Question: which of 11 crystals of space group Cmcm that contain copper reaches a maximum atomic spin moment of 6.9 μB, within 0.3 μB? I compute candidates one by one using PBE+U in VASP 6.6.1. The table below lists the volume per atom of every candidate, taken from earlier calculations.

```
candidate	volume per atom (Å³)
KNiCuO2	14.9
Na3VCuO4	14.2
VCuGeO4	11.3
GdGa4Cu	18.3
Sr4CrCuO6	15.6
V2CuO5	13.5
MgVCuO4	11.4
CrCu2OF4	13.3
KGd2CuSe4	26.8
Na4VCuO5	13.0
NiCuWO4	11.9
```

Earlier results for crystals of space group Cmcm that contain copper show that those with a larger volume per atom mostly have a larger maximum atomic spin moment. I use this to guide the choice.

I start with V2CuO5, which gives 0.8 μB. Below the target, so the next candidate should have a larger volume per atom. KGd2CuSe4, at 26.8 Å³, gives 6.9 μB. That puts it within the tolerance of the target, so this is the crystal sought, found after two runs.